Calculations with r2SCAN+D3(BJ)-ATM in the unnamed plane-wave code, carried out for one candidate at a time, are used to find which of 16 crystals of four elements has a volume per atom of 22.89 Å³ within 0.70 Å³.

For each candidate, the mean atomic mass is available in advance:

| candidate | structure | mean atomic mass (u) |
|---|---|---|
| In4SbAs2P | Amm2 | 95 |
| TiNb4CN4 | R3m | 49 |
| ZnAg2SnS4 | I-4 | 66 |
| CdHgTeSe | Pmm2 | 130 |
| LiPTeO6 | Imma | 29 |
| Li2TaNbO6 | R-3 | 38 |
| ZrHfSn2S8 | Pm | 64 |
| Al2InBP4 | R3m | 38 |
| Sc2AlGaO6 | Cm | 28 |
| HC4IN | P-1 | 27 |
| SrCaZn4P4 | C2/m | 51 |
| Ba3Ti2SnO9 | P4/mmm | 51 |
| SrCaTi2O6 | I-42m | 32 |
| LaYAl2O6 | P4/mmm | 38 |
| AlInAsP | Pmm2 | 62 |
| Al4GaSbAs4 | R3m | 60 |

The choice of candidates rests on a trend seen in earlier results for crystals of four elements, where a higher mean atomic mass mostly comes with a larger volume per atom. The initial calculation, for SrCaTi2O6, yields 11.47 Å³. A result below the target calls for a crystal with a higher mean atomic mass. The next candidate, ZnAg2SnS4 (66 u), gives 22.68 Å³. With its result inside the tolerance, this crystal is the one sought, and no further candidates are examined.